### Searching among crystals that contain selenium for a crystal with a chosen band gap

Which of 10 crystals that contain selenium has a band gap of 0.4 eV, to within 0.1 eV? The band gap is calculated for one candidate after another with PBEsol in GPAW. Relaxation of the structures had been done with r2SCAN before this step.

For all candidates the mean atomic mass is known in advance, as the table shows.

```
candidate,mean atomic mass (u)
Mg2TeSe (P-4m2),63.80
Cd4TeSe2S (P3m1),95.91
Mg5Zn3Se4S4 (Cm),47.61
Cd4Te3Se (Cm),113.93
MgAu2SiSe3S (Cm),89.41
ZnCu2GeSe4 (I-42m),72.62
ZnCdSeS (Pm),72.21
CaCu2SiSeS3 (Cm),46.30
LiSbSe2 (Pmmn),71.66
Li2YSbTe2Se2 (P2/m),79.71
```

For crystals that contain selenium, earlier results indicate that band gap mostly falls where mean atomic mass is higher. The search uses this to pick candidates.

The search begins with Mg2TeSe, which gives 1.8 eV. Too high. Next is Cd4Te3Se, whose mean atomic mass of 113.93 u is higher, with a result of 0.4 eV. The search is complete after two runs, since this crystal meets the target.